**Finding the thickness of a film with (001) faces at which YN (rock salt) reaches a given electron affinity**

A value of the thickness of a film with (001) faces is looked for at which the electron affinity of YN (rock salt) lies within 0.03 eV of 2.49 eV. The calculations are done in GPAW 26.7.0 with HSE06@PBE. The structures were not relaxed in these calculations. They had already been relaxed with PBE. The choice of settings is limited, since a run can be set up only at 4.9, 7.4, 9.8 and 12.3 Å.

The first run is made at 4.9 Å, and a value of 1.85 eV is obtained.
The first run was made at an end of the range, and the value obtained was too low. Only the settings on one side therefore remain, so 7.4 Å is tried next. It gives 2.43 eV.
Since the last step was in the right direction but too short, the next run is made at 9.8 Å, further along. It gives 2.51 eV.
The required accuracy has been reached, and the search is finished with three runs.